### Matching a target minimum direct gap among crystals that contain arsenic

Using HSE06@PBE in GPAW, we calculate the minimum direct gap of 10 crystals that contain arsenic one after another until one reaches 5.6 eV within 0.1 eV. Before these calculations, the crystal structures are relaxed with PBEsol.

We list the known mean atomic mass of all candidates below.

| candidate | structure | mean atomic mass (u) |
|---|---|---|
| ZnSiAs2 | I-42d | 60.83 |
| Ga6AsP5 | P-4m2 | 54.01 |
| SrAs2O6 | P-31m | 37.05 |
| Al4SbAs2P | P-42m | 51.31 |
| Tl3AsSe2S | Cm | 125.44 |
| Al4Ga4As5P3 | Pm | 53.40 |
| Al2AsP | Cc | 39.96 |
| AlGaAsP | R3m | 50.65 |
| Al2Ga2AsP3 | Amm2 | 45.16 |
| Al2GaInAs3P | Amm2 | 61.78 |

Earlier results for crystals that contain arsenic show that those with a higher mean atomic mass mostly have a smaller minimum direct gap, and this trend guides the choice among the candidates.

Starting with Al4SbAs2P, we find a minimum direct gap of 1.2 eV. Being below the target, this points to a crystal with a lower mean atomic mass, and SrAs2O6, at 37.05 u, yields 5.6 eV. With this result, the search finds the crystal that matches the target of 5.6 eV.